# Screening of crystals of space group P-4m2 for a wanted minimum direct gap

Which of 9 crystals of space group P-4m2 has a minimum direct gap of 1.51 eV, within 0.05 eV, is determined with PBE+D3(BJ) in GPAW 26.7.0, the minimum direct gap being calculated for one candidate at a time. The crystal structures had been relaxed beforehand with PBEsol. For every candidate, the mean atomic mass is already available, as listed below.

| candidate | mean atomic mass (u) |
|---|---|
| AlGa2In3As6 | 80.03 |
| CdZnS2 | 60.48 |
| CdHgS2 | 94.28 |
| MgZn2Te3 | 89.64 |
| Al2Ga3InP6 | 46.98 |
| Cd2SeS | 83.96 |
| NaLiHgTe2 | 97.14 |
| Al2SbAs | 62.66 |
| MgZnO2 | 30.42 |

The choice is guided by earlier results for crystals of space group P-4m2, in which those with a higher mean atomic mass mostly have a smaller minimum direct gap.

NaLiHgTe2 is calculated first and yields 0.46 eV. The value lies below the target. The next candidate, Al2SbAs, has a lower mean atomic mass (62.66 u) and yields 0.74 eV. As the value is too low, MgZnO2 is calculated next, its mean atomic mass being lower at 30.42 u. The result is 1.99 eV. Linear estimation from the last two results gives a mean atomic mass of about 42.80 u. The nearest remaining candidate, Al2Ga3InP6 (46.98 u), is calculated and gives 1.50 eV. With this result, the search is concluded. This crystal meets the target.